**Search over biaxial strain in the (100) plane for a target effective hole mass of Ba2YCu5S6 (C2/m)**

The aim is to find the biaxial strain in the (100) plane at which Ba2YCu5S6 (C2/m) has an effective hole mass of 0.709 mₑ, within 0.005 mₑ. Each run is a PBE calculation in Quantum ESPRESSO. The choice of setting is restricted to -1.5, -0.75, 0, +0.75 and +1.5 %.

Starting at 0 % gives 0.746 mₑ. Since one run cannot show the direction, and the value is above the target, the next run is at +0.75 %. It yields 0.775 mₑ. The last two results, joined by a straight line, reach the target at about -0.96 %. At -0.75 %, the nearest available setting, the result is 0.730 mₑ. A linear estimate from the last two runs puts the target near -1.45 %. The next run is at -1.5 %, the closest setting available, and gives 0.710 mₑ. This matches the target within tolerance. Four runs in total.